## Tuning the volume per atom of Hf2TaNbC4 (C2/m) through the biaxial strain in the (001) plane

Our aim is to find the biaxial strain in the (001) plane at which Hf2TaNbC4 (C2/m) has a volume per atom of 11.74 Å³, within 0.01 Å³. To this end we carry out a series of PBE calculations in VASP. The only settings at which we can run the calculation are -1.5, -1, -0.5 and 0 %.

The search opens with a run at 0 %, which gives 11.83 Å³. So far the result is too high. Physics tells us that stretching a crystal usually gives it more volume, and following that hint we move to -1 %, where the value comes out at 11.65 Å³. The straight line through the two most recent runs crosses the target at about -0.50 %. Taking the closest available setting, -0.5 %, we find 11.74 Å³. That falls within the tolerance, so no further runs are needed, and the search is complete after three runs.